To find the strain along [100] under uniaxial stress that brings the uniaxial stress of SiO2 (C222_1) to 0.633 GPa (within 0.070 GPa), I ran a series of MACE-MPA-0 calculations with MACE. You can't pick an arbitrary value here. Runs are possible only at -1, -0.5, +0.5 and +1 %.

The run at +0.5 % is the starting point, and it yields 0.320 GPa.

The value so far is too low. Since more stretching needs more tensile stress, the next setting to try is +1 %, and that gives 0.659 GPa.

That meets the target within the tolerance, and the search ends here.